## Adjusting pressure to reach a chosen lattice parameter a for Si2GeN4 (R3m)

The question is at what pressure the lattice parameter a of Si2GeN4 (R3m) reaches 5.5833 Å, to within 0.0050 Å. It is answered by calculations with MACE-MPA-0 in MACE 0.3.16. Runs can only be done at 0, 4, 8 and 16 GPa. Nothing in between is available.

A first calculation at 0 GPa comes out at 5.6053 Å. 4 GPa was chosen next because pressure usually shortens the lattice parameters and the last value was too high. It comes out at 5.5802 Å. That is near enough to 5.5833 Å. Search finished after two runs.